## Progress on screening crystals that contain indium by volume per atom

Which of these 14 crystals that contain indium has a volume per atom of 26.9 Å³, within 0.6 Å³? We calculate the volume per atom one candidate at a time with PBE+D3 in GPAW.

For guidance we have the mean atomic mass of all candidates, as follows:

```
candidate        structure  mean atomic mass (u)
InSe              P6_3/mmc                    97
AlIn3N4              P-43m                    53
InCuSe2              I-42d                    84
GaIn3P4              P-4m2                    67
In2SeS              P6_3mc                    85
AlGa2In2As3P2           Cm                    68
GaInSe2              P-6m2                    86
AlIn3N4               P3m1                    53
AlGa2InSb4              Pm                    96
InS               P6_3/mmc                    73
InS              rock salt                    73
AlGa2InAs4              Pm                    73
Al2InAs3              P3m1                    66
InAs           zinc blende                    95
```

In earlier results for crystals that contain indium, those with a higher mean atomic mass have tended to show a larger volume per atom, and we use that to choose the next candidate.

We began with GaIn3P4, whose volume per atom comes out at 24.5 Å³. To bring the value up to the target, we chose a crystal with a higher mean atomic mass, namely InS (P6_3/mmc) at 73 u. The result is 26.6 Å³. So this is the crystal we were looking for, and the search ends after two runs.